Adjusting pressure to reach a target mean nearest-neighbour distance in Si5GeN8 (I-4)

For Si5GeN8 (I-4), the pressure is sought at which the mean nearest-neighbour distance equals 1.742 Å to within 0.001 Å. The mean nearest-neighbour distance is calculated with PBEsol using VASP. The accessible settings are limited to 0, 4, 8 and 12 GPa, and the answer is therefore confined to these values.

The first run, at 0 GPa, gave 1.750 Å. The present result is too high, and because pressure usually brings the atoms closer together, the appropriate side of the range is clear. The next run, at 4 GPa, returned 1.742 Å. The result agrees with the target of 1.742 Å within the tolerance, so no further runs are needed. The search took two runs.